We screen 11 crystals that contain cadmium for an effective electron mass of 0.105 mₑ, allowing 0.010 mₑ, with sequential BLYP+D3 calculations in SIESTA.

We list the band gap of all candidates, taken from earlier calculations, in the table below.

| candidate | structure | band gap (eV) |
|---|---|---|
| MgCdCl4 | C2/m | 3.85 |
| Cd6TeS5 | Cm | 0.56 |
| ZnCd2Te3 | Cm | 0.59 |
| ZnCdCl4 | C2/m | 3.62 |
| Zn6Cd2TeSeS6 | Pm | 0.63 |
| CdHgCl4 | C2/m | 2.45 |
| Cd12TeSeS10 | P1 | 0.87 |
| CaZn2CdO4 | Amm2 | 0.98 |
| CdF2 | fluorite | 2.88 |
| Cd6SeS5 | Cm | 1.10 |
| CdS | P6_3mc | 1.20 |

For crystals that contain cadmium, a larger band gap mostly goes with a larger effective electron mass in earlier results. We use this trend to choose the next candidate. We start with CaZn2CdO4 and obtain an effective electron mass of 0.225 mₑ. To bring the value down, we move to Cd6TeS5, which has a smaller band gap (0.56 eV). Its result is 0.104 mₑ. This makes it the crystal sought, and the search stops here.